# GeSn (Fmmm): reaching a target density of states near the Fermi level by varying the biaxial strain in the (001) plane

The aim is a density of states near the Fermi level of 0.48 states/eV per atom for GeSn (Fmmm), within 0.01 states/eV per atom, by changing the biaxial strain in the (001) plane. Each setting was calculated with PBE, using CP2K. One thing to be aware of is that the setting cannot be varied freely. Runs are possible at 0, +1.5, +3 and +4.5 % and at no other values.

A first run at 0 % gives 0.41 states/eV per atom. Starting at an extreme setting has a useful consequence here: the value was too low, so every remaining candidate lies on the same side. The next run used +3 % and returned 0.48 states/eV per atom. That is within the tolerance, so the search stops here.